This memo tracks a search on Al2GaAs3 (P3m1). The biaxial strain in the (11-20) plane is varied until the mean nearest-neighbour distance is 2.4482 Å within 0.0020 Å. All runs use GFN1-xTB in tblite. Results can be obtained only for -2, -1, 0, +1 and +2 %.

First run, at 0 %: 2.4280 Å. Current result: too low. From physics, stretching a crystal usually moves its atoms apart. So the search moves to +1 %. Result: 2.4381 Å. The last two points, joined by a straight line, hit the target near +2.0 %. Next run: +2 %. Result: 2.4471 Å. That meets the target of 2.4482 Å within the tolerance. No further runs are needed.